Calculations with PET-OMAD-S in UPET were used to find the strain along [010] under uniaxial stress at which Ag3Au3Sn2 (Pmm2) has a transverse strain of -0.38 %, within 0.07 %. Only -1.6, -0.8, +0.8 and +1.6 % are available as settings for these runs.

A first run was made at -1.6 % and gave 0.78 %. Because the result so far was too high and a crystal that is stretched in one direction usually shrinks across it, -0.8 % was chosen next. It gave 0.39 %. The last two runs, joined by a straight line, reach the target at about +0.78 %. The run at +0.8 %, the nearest available setting, gave -0.36 %. The tolerance is met by this value, so the search was concluded.